Using the unnamed code with PBEsol, we search for the shear strain ε_xy at which the band gap of InP (zinc blende) equals 0.53 eV within 0.01 eV. The set of available settings is limited to 0, +0.29, +0.57, +0.86, +1.14, +1.43, +1.71 and +2 %.

Starting at +0.86 %, we obtain 0.51 eV. The result is below the target. To find which way to go, we make a second run at +1.14 %, which gives 0.48 eV.

A linear estimate from the last two runs puts the target at about +0.67 %. The nearest setting we can use is +0.57 %, giving 0.53 eV. The target of 0.53 eV is met within the tolerance, and the search ends here.